**A target band gap among crystals that contain magnesium**

Which of 15 crystals that contain magnesium has a band gap of 2.805 eV, within 0.200 eV? We calculate the band gap for one candidate at a time, with r2SCAN in VASP 6.6.1. PBEsol provides the relaxed structures. The calculations here start from them. The mean atomic mass needs no new calculation. The table shows it for each candidate.

```
candidate	structure	mean atomic mass (u)
MgTiO3	R-3c	24.0
NaMgHCl2	P2/m	23.8
MgCuO2	P-6m2	30.0
MgZnO2	R-3m	30.4
Mg4AlSb	R-3m	41.0
Mg3CdO4	P-43m	31.2
MgZn4O5	I-4	36.6
MgPb	Pmma	115.8
CaMgC2O6	R-3	18.4
MgZn2O3	I-4m2	33.8
MgWH2O5	P-1	32.2
Ba3MgS4	Pm-3m	70.6
CaMg9Co2	P6/mmm	31.4
BaSrMg4Sb4	C2/m	80.9
SrMg2Sb2	P-3m1	76.0
```

The choice follows a trend from earlier results for crystals that contain magnesium: a higher mean atomic mass mostly comes with a smaller band gap.

1. Candidate one is BaSrMg4Sb4. The calculation gives 1.233 eV.
2. The result lies below the target. The next candidate needs a lower mean atomic mass. We take SrMg2Sb2 (76.0 u) and get 1.261 eV.
3. We need a higher value, so we move to a lower mean atomic mass. Mg4AlSb has 41.0 u and gives 0.000 eV.
4. The result for Mg4AlSb moves away from the target. This goes against the rule of thumb. So the mean atomic mass is not all that counts. The search goes on. We need a higher value, so we move to a lower mean atomic mass. CaMgC2O6 has 18.4 u and gives 5.782 eV.
5. A straight line through the two latest results points to a mean atomic mass near 30.0 u. The remaining candidate closest to this is MgCuO2 (30.0 u). The calculation yields 0.000 eV.
6. The last two results give a linear estimate: a mean atomic mass of about 24.4 u. We take MgTiO3, at 24.0 u, as the nearest remaining candidate. It gives 2.871 eV.

So this crystal is the one we want. The search ends.